Among 12 crystals of space group Cmmm, we look for one whose maximum zone-centre phonon frequency without LO shift is 103 cm⁻¹, to within 20 cm⁻¹. Each candidate is calculated in turn with MACE-MPA-0, using MACE 0.3.16.

For each candidate, the volume per atom is already known from previous calculations, and the table below gathers them.

| candidate | volume per atom (Å³) |
|---|---|
| IrSnO4 | 12.0 |
| W2SeO9 | 14.7 |
| NbFeO4 | 11.5 |
| NbRuO4 | 11.7 |
| FeNi2Pt | 12.7 |
| NbWSi4 | 13.9 |
| RhIrO4 | 11.0 |
| Ba3Co | 48.6 |
| BiSbSe4 | 30.9 |
| Co3Ni2Pd5 | 13.4 |
| TiIrO4 | 11.1 |
| CoNi2Ru | 11.9 |

The choice is guided by what earlier results show for crystals of space group Cmmm: a larger volume per atom usually comes with a lower maximum zone-centre phonon frequency without LO shift. Starting with TiIrO4, we find a maximum zone-centre phonon frequency without LO shift of 664 cm⁻¹. This is too high, so the next candidate should have a larger volume per atom: BiSbSe4, with a volume per atom of 30.9 Å³. It gives 165 cm⁻¹. Too high. Following the rule of thumb, we choose Ba3Co, whose volume per atom of 48.6 Å³ is larger, and find 110 cm⁻¹. This crystal satisfies the search, which ends here after three runs.